At which biaxial strain in the (0001) plane does the minimum direct gap of Mo2Te3Se (P3m1) reach 0.84 eV within 0.01 eV? Determined by calculations with PBE+D3(BJ) in GPAW. The available settings are limited to -1.5, -0.75, 0, +0.75 and +1.5 %.

At 0 % the value is 0.91 eV. Too high. One run does not show which way to go, so a second run at +0.75 %: 0.84 eV. The search is complete after two runs, as this result lies within tolerance.